A screen of crystals that contain gallium by band gap

Our aim was to find a candidate among 12 crystals that contain gallium with a band gap within 0.1 eV of 0.6 eV. The calculations were done one crystal at a time in FLEUR MaX-R8.1 with LDA. Before these calculations, the crystal structures had been relaxed with HSE06.

To guide the search, the table shows the known mean atomic mass of each candidate.

```
candidate,structure,mean atomic mass (u)
GaP,zinc blende,50.35
AgGaS2,P3m1,60.43
AlGaAg2O4,P-3m1,47.06
GaAlP2,P3m1,39.66
LiGaS2,I-42d,35.20
GaInAg2O4,P2/m,58.03
GaSb,zinc blende,95.74
Ga2SbP,P-4m2,73.05
GaAgO2,R-3m,52.40
LiGaSeS,I2_12_12_1,46.92
Ga4C3,R-3m,44.99
GaCuO2,R-3m,41.32
```

To pick candidates, we used a trend from earlier results for crystals that contain gallium. There, a higher mean atomic mass mostly comes with a smaller band gap.

We started with GaInAg2O4, which gives 0.3 eV. The value is below the target, so we picked GaAgO2, which has a lower mean atomic mass (52.40 u). Its result is 0.6 eV. This matches 0.6 eV within the tolerance, so the search is over.